This section searches 11 crystals of space group P4/mmm that contain carbon for a bulk modulus of 212 GPa within 9 GPa, calculating one candidate at a time with SevenNet-0 in SevenNet 0.13.0.

From earlier calculations, the formation energy of the candidates is as follows.

| candidate | formation energy (eV/atom) |
|---|---|
| Mn6GeSnC2 | -0.121 |
| ZrTaC2 | -0.763 |
| ZrInCN | -0.245 |
| Mn6InSnC2 | -0.046 |
| TaMoC2 | -0.257 |
| HfTiCO | -1.651 |
| HfTiCN | -1.434 |
| ZrHfCO | -1.680 |
| Mg6Cd2CN | -0.103 |
| La6ZnInC2 | -0.275 |
| Cd2Fe6CN | -0.006 |

Within crystals of space group P4/mmm that contain carbon, those with a higher formation energy have in earlier results mostly shown a lower bulk modulus. The next candidate is chosen with this in mind.

1. The first calculation, for TaMoC2, yields a bulk modulus of 300 GPa.
2. Too high a result calls for a higher formation energy. The candidate Mn6InSnC2, at -0.046 eV/atom, gives 169 GPa.
3. A straight line through the last two results places the target at a formation energy of about -0.115 eV/atom. Of the remaining candidates, Mn6GeSnC2 comes nearest (-0.121 eV/atom), and it gives 208 GPa.

With this result the search among the crystals is complete, after three runs.